Search over share of Al replaced by Sc for a target volume per atom of LaYAl2O6 (I-42m)

This section records a search for the share of Al replaced by Sc at which the volume per atom of LaYAl2O6 (I-42m) equals 11.27 Å³ to within 0.10 Å³. All runs used MACE-MPA-0 in MACE 0.3.16. The answer has to come from runs at 0, 25, 50, 75 and 100 %, as I cannot run at any other setting.

I started at 50 %, which gives 11.87 Å³.

The value is too high. With a single run the direction is not yet clear, so I tried 0 % next, which gives 10.79 Å³.

A straight line through the last two runs reaches the target at about 22 %. The nearest setting available is 25 %, which gives 11.33 Å³.

The result meets the target of 11.27 Å³ within the tolerance, so the search ends after three runs.